The aim is to find, among 16 crystals that contain nitrogen, a crystal whose density is 14.78 g/cm³ to within 0.40 g/cm³. The density was computed with r2SCAN in VASP 6.6.1, one candidate at a time.

We list below the mean atomic mass of all candidates, which is known beforehand.

\begin{tabular}{lrr}
\hline
candidate & structure & mean atomic mass (u) \\
\hline
Ta2NbN3 & Imm2 & 83 \\
ScIn2N3 & P3m1 & 53 \\
HfTi3N2 & Pmn2\_1 & 58 \\
HfW2CN2 & P3m1 & 98 \\
HfTaN & Pmn2\_1 & 124 \\
Hf3Ti2MoN6 & C2/m & 68 \\
CrN & WC type & 33 \\
Sc4Al3N7 & R3m & 26 \\
Ti3InN4 & Pm-3m & 39 \\
TaVN2 & Amm2 & 65 \\
ScGa3N4 & Pm & 39 \\
ZrTaNb4N6 & C2/m & 61 \\
InB3As2N2 & R3m & 41 \\
Al3In2BN6 & Cm & 34 \\
AlGaIn2AsN3 & P3m1 & 55 \\
ZrTiMoN3 & I4mm & 46 \\
\hline
\end{tabular}

In earlier results for crystals that contain nitrogen, the mean atomic mass and the density mostly rise together, so that a higher mean atomic mass goes with a higher density. We use this to pick candidates. The first candidate is TaVN2, whose density comes out as 11.03 g/cm³. This is too low, so the next candidate should have a higher mean atomic mass. We chose HfW2CN2, with a mean atomic mass of 98 u, which gives 15.04 g/cm³. The search is complete: this is the crystal being looked for.